Worked example: which of the crystals that contain palladium has the wanted elastic constant C12

Our target is an elastic constant C12 of 155.6 GPa, with a tolerance of 4.0 GPa. The candidates are 9 crystals that contain palladium. We compute their elastic constants C12 one by one with PBE in GPAW.

Earlier calculations provide one number per candidate, the formation energy. The table shows them.

<table>
<tr><th>candidate</th><th>structure</th><th>formation energy (eV/atom)</th></tr>
<tr><td>Co3Pd</td><td>Cu3Au type</td><td>0.0643</td></tr>
<tr><td>LiPd2Sb</td><td>Heusler</td><td>-0.5986</td></tr>
<tr><td>LiMgHgPd</td><td>F-43m</td><td>-0.4535</td></tr>
<tr><td>Pd3Ge</td><td>Cu3Au type</td><td>-0.3710</td></tr>
<tr><td>LuZnAlPd</td><td>F-43m</td><td>-0.5948</td></tr>
<tr><td>PdAs2</td><td>Pa-3</td><td>-0.3125</td></tr>
<tr><td>PdIr</td><td>P4/mmm</td><td>0.1959</td></tr>
<tr><td>FePd</td><td>CsCl type</td><td>0.0610</td></tr>
<tr><td>LiPd</td><td>CsCl type</td><td>-0.4067</td></tr>
</table>

We can use a trend found in earlier results for crystals that contain palladium. In these crystals, the elastic constant C12 is mostly higher where the formation energy is higher. That guides our choice.

We start with LuZnAlPd. The calculation gives 90.0 GPa.

We are below the target. We therefore move to a higher formation energy. The candidate PdAs2 has -0.3125 eV/atom and gives 57.5 GPa.

The rule of thumb fails for PdAs2. Its result lies further from the target. The formation energy is only a rough guide, and we continue. We are below the target. We therefore move to a higher formation energy. The candidate PdIr has 0.1959 eV/atom and gives 155.6 GPa.

The value matches the target within the tolerance. This crystal is the one sought, found after three runs.